**Tuning the lattice parameter a of Hf2Ta3C5 (R-3m) by pressure**

Runs with PET-MAD-S 1.6 in UPET search for the pressure that brings the lattice parameter a of Hf2Ta3C5 (R-3m) to 3.195 Å, within 0.001 Å. Runs are possible only at 0, 1.5, 3 and 4.5 GPa.

The first run, at 0 GPa, gives 3.211 Å. So far the result is too high, and pressure usually shortens the lattice parameters. That points to 3 GPa, which gives 3.199 Å.

A straight line through the last two runs reaches the target near 4.0 GPa. The nearest available setting is 4.5 GPa, which gives 3.193 Å. Between 3 GPa and 4.5 GPa, two neighbouring settings, the result passes 3.195 Å. Neither is close enough. 4.5 GPa is nearest, with 3.193 Å. By a straight line, the target would be reached at about 4.0 GPa.